Here the question is which of 13 crystals that contain oxygen reaches a volume per atom of 12.83 Å³, within 0.30 Å³. The candidates are calculated with SCAN in VASP 6.6.1, one at a time. Each candidate's mean atomic mass is known in advance. The values are as follows.

| candidate | structure | mean atomic mass (u) |
|---|---|---|
| SrZrSeO2 | P4/mmm | 58.0 |
| MgCr2O4 | spinel | 27.5 |
| K2ZrAlBO6 | R3m | 27.6 |
| HfGeO4 | P2_1/c | 52.5 |
| BaCaZr2O6 | Amm2 | 45.6 |
| Ta2MoO8 | Cmm2 | 53.3 |
| Ba2WMoO8 | I-4 | 56.9 |
| ZnCdSn2O6 | Cm | 51.1 |
| Sr2TiSnO6 | Fm-3m | 43.8 |
| BaSrZr2O6 | Amm2 | 50.3 |
| MgZn3O4 | Pmm2 | 35.6 |
| BaTiAl2O6 | P4/mmm | 33.5 |
| PO2 | fluorite | 21.0 |

The choice is guided by earlier results for crystals that contain oxygen. In these, a higher mean atomic mass mostly comes with a larger volume per atom.

1. The first candidate is Ta2MoO8, with a volume per atom of 13.78 Å³.
2. This is above the target. A lower mean atomic mass should help. BaSrZr2O6 has a mean atomic mass of 50.3 u, and its result is 14.53 Å³.
3. The result for BaSrZr2O6 moved away from the target, against the rule of thumb. So the mean atomic mass is not all that counts. The search continues. Since the result exceeds the target, the next candidate has a lower mean atomic mass. I took Sr2TiSnO6 (43.8 u) and obtained 12.67 Å³.

Since the result lies within the tolerance of the target, this is the crystal we were searching for.